I looked for the biaxial strain in its plane at which the mean nearest-neighbour distance of AlPN2 (single layer) reaches 1.703 Å, within 0.001 Å, by calculating it with PET-OMat-S+D3(BJ) in UPET. Only -0.8, 0, +0.8 and +1.6 % can be used as settings.

Starting at 0 %, I obtain 1.711 Å.

I found the value to be too high. As stretching a crystal usually moves its atoms apart, the next setting to try was -0.8 %, and it gave 1.703 Å. This is within the tolerance of the target, so I stopped the search here.